### Matching a target density within a set of crystals of space group Fmmm

The target is a density of 8.48 g/cm³ ± 0.50 g/cm³. Among 12 crystals of space group Fmmm, candidates are calculated one by one using PBE (unnamed code). The candidates and their known mean atomic mass:

```json
[
  {"candidate": "Ag", "mean atomic mass (u)": 108},
  {"candidate": "W3Mo2", "mean atomic mass (u)": 149},
  {"candidate": "Cd", "mean atomic mass (u)": 112},
  {"candidate": "Ti", "mean atomic mass (u)": 48},
  {"candidate": "MgSi3N2", "mean atomic mass (u)": 23},
  {"candidate": "TiMo2Ge6", "mean atomic mass (u)": 75},
  {"candidate": "Ta", "mean atomic mass (u)": 181},
  {"candidate": "SiC2", "mean atomic mass (u)": 17},
  {"candidate": "Y", "mean atomic mass (u)": 89},
  {"candidate": "Cr4F", "mean atomic mass (u)": 45},
  {"candidate": "Zr2C", "mean atomic mass (u)": 65},
  {"candidate": "Cu", "mean atomic mass (u)": 64}
]
```

Previous results for crystals of space group Fmmm establish a tendency for the density to be higher where the mean atomic mass is higher. The search makes use of this. The first candidate, Ti, gives a density of 4.25 g/cm³. The last value lies below the target. Moving to a higher mean atomic mass, Y (89 u) is calculated, and 4.39 g/cm³ is obtained. The result is too low. Next is a crystal with a higher mean atomic mass: W3Mo2, with 149 u. It gives 15.45 g/cm³. Assuming a straight line through the last two results, the target lies at a mean atomic mass of about 111 u. Cd (112 u) is closest and yields 8.01 g/cm³. This crystal meets the criterion. The search ends after four runs.